We look for the biaxial strain in the (001) plane at which CdO (zinc blende) has a volume per atom of 16.254 Å³, within 0.005 Å³, using PBEsol calculations in Quantum ESPRESSO. Calculations are available only at the following settings: -1.5, -0.75, 0, +0.75 and +1.5 %.

A first calculation at -1.5 % yields 16.180 Å³. So far the result is too low. It is known that stretching a crystal usually gives it more volume. The search therefore continues with -0.75 % and obtains 16.224 Å³. The linear estimate from the last two runs is about -0.24 %. We take 0 %, the nearest setting available, and obtain 16.256 Å³. This lies within the tolerance of the target, so the search ends after three runs.